We run the unnamed code with r2SCAN+rVV10 at several values of the strain along [0001] under uniaxial stress until the minimum direct gap of ScGeSb3S7 (P3m1) lies within 0.01 eV of 0.66 eV. We restrict the calculations to the settings -3, -2, -1 and 0 %, since the setup admits no others.

The first run, at 0 %, gives 0.79 eV.

An extreme setting opens the search, and its result exceeds the target. The remaining candidates therefore all lie on one side. The protocol now runs -2 % and records 0.71 eV.

The last two runs define a line that meets the target at roughly -3.2 %. We take the nearest setting, -3 %, and get 0.66 eV.

That meets the tolerance, so no further run is needed.